# Finding the pressure that gives Sn3Te2Se (P-3m1) the wanted volume per atom

The target is a volume per atom of 28.63 Å³ for Sn3Te2Se (P-3m1), within 0.20 Å³, and the setting to be found is the pressure. All runs use PBE in ABINIT. Only the settings 0, 2, 4 and 8 GPa can be used for the calculations.

Starting at 0 GPa, the calculation gives 31.12 Å³. So far the result is too high. It is known that pressure lowers the volume per atom, and this points to 4 GPa as the next setting. That run gives 28.75 Å³. With this result inside the tolerance, the search for 28.63 Å³ is complete after two runs.